The aim was to find the biaxial strain in the (001) plane for which the density of NiPdSi2 (P2_1/m) equals 6.509 g/cm³ to within 0.010 g/cm³. To this end, PET-OMat-S calculations were run with UPET. Calculations can be performed only at the following settings: 0, +1.5, +3 and +4.5 %.

The search was started at +1.5 %. The result was 6.655 g/cm³.

So far the result is too high. It is known that stretching a crystal usually lowers its density. Accordingly, +4.5 % is chosen as the next setting, and 6.510 g/cm³ is obtained.

The value of 6.510 g/cm³ at +4.5 % satisfies the target. The search was ended after two runs.